### Which biaxial strain in the (0001) plane gives Al2O3 (R-3c) the wanted volume per atom

For Al2O3 (R-3c), we look for the biaxial strain in the (0001) plane at which the volume per atom equals 8.73 Å³ to within 0.02 Å³. Each run uses PBEsol in Quantum ESPRESSO. Only the settings 0, +0.75, +1.5 and +2.25 % can be computed, and the search is restricted to them.

The search begins at +0.75 %, which gives 8.69 Å³. So far the result is too low. It is known that stretching a crystal usually gives it more volume. This points to +2.25 % as the next setting, which yields 8.88 Å³. The target sits between the runs at +0.75 % and +2.25 %. At +1.5 %, between them, the value is 8.79 Å³. Neither +0.75 % nor +1.5 % meets the tolerance, although the target of 8.73 Å³ lies between their results and the two settings are neighbours. The closest result is 8.69 Å³, from +0.75 %. Drawing a straight line between both results gives about +1.05 % for the target.

Every run described above appears in the following table, in order of execution.

| strain (%) | volume per atom (Å³) |
|---|---|
| 0.75 | 8.69 |
| 2.25 | 8.88 |
| 1.5 | 8.79 |